### Matching a set Drude plasma energy within crystals of two elements

We look among 14 crystals of two elements for one whose Drude plasma energy is 6.449 eV, to within 0.200 eV. Each candidate is calculated separately with WC in FLEUR. Structure relaxation was done separately, with PBEsol.

From earlier calculations, the Fermi velocity of each candidate is already known:

```
candidate  structure  mean Fermi velocity (×10⁵ m/s)
BaCd       CsCl type                             6.3
ZnAu       CsCl type                            15.2
YSe        rock salt                             8.5
CuIr          P4/mmm                             3.5
LaMg       CsCl type                             3.7
YCu        CsCl type                             5.8
TaC        rock salt                             9.6
LaTe       rock salt                             6.5
YAu        CsCl type                             6.0
CdAg       CsCl type                            14.6
CuMo          P4/mmm                             5.8
TiRu       CsCl type                             7.4
TaMo            Cmmm                             7.0
ZrH2          I4/mmm                             4.5
```

For crystals of two elements, earlier results point one way: a higher Fermi velocity mostly comes with a higher Drude plasma energy. The choice of candidate follows this.

The first run, for TiRu, gives 4.986 eV. The value falls short. A higher Fermi velocity should help, so TaC, at 9.6 ×10⁵ m/s. It gives 8.277 eV. On a straight line through the last two points, the target needs a Fermi velocity of roughly 8.4 ×10⁵ m/s. Nearest among those left: YSe, at 8.5 ×10⁵ m/s. It gives 6.502 eV. That settles it. This crystal is the one looked for.